Calculations with G0W0@r2SCAN in VASP 6.6.1 are made, one candidate after another, to find which of 15 crystals that contain tellurium reaches a band gap of 0.82 eV within 0.10 eV. The crystal structures had previously been relaxed with HSE06, and these calculations were made on the relaxed structures. The candidates, together with their known mean atomic mass, are as follows:

```
candidate,structure,mean atomic mass (u)
Ga2Ag2TeSe3,C2,89.96
Ca5TeSe4,I4/m,64.39
Ge2TeSe,R3m,87.96
Al2Ag2TeSe3,C2,79.28
MgTe,wurtzite,75.95
PbTe,rock salt,167.40
Ge3PbTe4,R3m,116.94
Sr5TeSe4,I4/m,88.16
AlCuTe2,Pmn2_1,86.43
Ba5TeSe4,I4/m,113.01
Mg4TeS3,Cm,40.12
ZnTe,P6_3mc,96.49
In2Ag2TeSe3,C2,101.24
Mg4Te3S,Cm,64.01
AlCuTe2,I-42d,86.43
```

Among crystals that contain tellurium, a higher mean atomic mass has generally gone together with a smaller band gap in earlier results, and the search makes use of this.

For Mg4TeS3, the first candidate, the calculation yields 3.60 eV. This is too high, so a crystal with a higher mean atomic mass is taken next: In2Ag2TeSe3, whose mean atomic mass is 101.24 u. It gives 0.83 eV. This crystal therefore meets the requirement, and the search ends.